Our target is a volume per atom of 19.493 Å³ for TiS2 (P6_3/mmc), with a tolerance of 0.010 Å³. The quantity to vary is the strain along [0001] under uniaxial stress. Calculations are done with rVV10 in the unnamed code. Only the settings -1.5, -1, -0.5 and 0 % are available for the calculations.

Start with a run at 0 %. This gives 19.659 Å³. Physics helps here: stretching a crystal usually gives it more volume. The current value is too high. So we move to -0.5 %. Its result is 19.576 Å³.

A straight line through the last two runs reaches the target at about -1.00 %. The nearest available setting is -1 %. It gives 19.497 Å³. The result agrees with the target 19.493 Å³ within the tolerance. We stop after three runs.